**Finding the biaxial strain in the (0001) plane that gives Si5SnC6 (R3) a target strain normal to the plane**

The aim is to find the biaxial strain in the (0001) plane at which Si5SnC6 (R3) has a strain normal to the plane of 0.264 % (tolerance 0.060 %). Calculations were run with GFN1-xTB in tblite. The available settings are limited to -1.6, -0.8, +0.8 and +1.6 %.

Run 1 is at +1.6 % and gives -0.560 %.
The current value is too low, and a crystal that is stretched in a plane usually gets thinner across it. The search therefore continued with +0.8 %, which produced -0.287 %.
From a linear estimate the target should lie at roughly -0.81 %. The run is made at -0.8 %, the closest available setting, and returns 0.300 %.
This meets the target within the tolerance, and the search finished after three runs.